Volume per atom across a set of crystals that contain gallium

The aim is to find, among 11 crystals that contain gallium, one with a volume per atom of 19.9 Å³ within 0.4 Å³. Candidates are calculated one after the other with r2SCAN+D4 in the unnamed plane-wave code.

The following table lists the mean atomic mass of each candidate, which is already available.

```
candidate     structure  mean atomic mass (u)
GaIn3As4          P-43m                 89.23
GaCuO2             R-3m                 41.32
Ga3InSe4         P2_1/m                 79.98
Ga3InS4            P3m1                 56.53
Ga2In2Sb3P          R3m                 95.67
Li2Ga2Se3S         P3m1                 52.79
Ga3InSe4           P3m1                 79.98
GaAlSb2             R3m                 85.06
Al2Ga3BiAs4         R3m                 77.18
ZnGa2CdCu2S6         P1                 53.06
Ga3InTe4           P3m1                104.30
```

The choice is guided by earlier results for crystals that contain gallium, in which a higher mean atomic mass mostly coincides with a larger volume per atom.

A first calculation for GaAlSb2 gives 28.8 Å³.

The value is too high, so we turn to ZnGa2CdCu2S6, whose mean atomic mass is lower at 53.06 u. Its result is 19.5 Å³.

This result lies within the tolerance, so this crystal is the one looked for.